The question was at which biaxial strain in the (001) plane the strain normal to the plane of CuPd3 (Cmmm) would come to 0.759 %, with a tolerance of 0.200 %. Calculations with PBEsol in VASP were used to answer it. Calculations were possible only at -1.6, -0.8, +0.8 and +1.6 %, so the search was restricted to these settings.

At +0.8 %, the first calculation gave −0.693 %. Because a crystal that is stretched in a plane usually gets thinner across it, a value that was too low pointed towards −0.8 %. The run at −0.8 % gave 0.801 %. With this result inside the tolerance, the search was complete after two runs.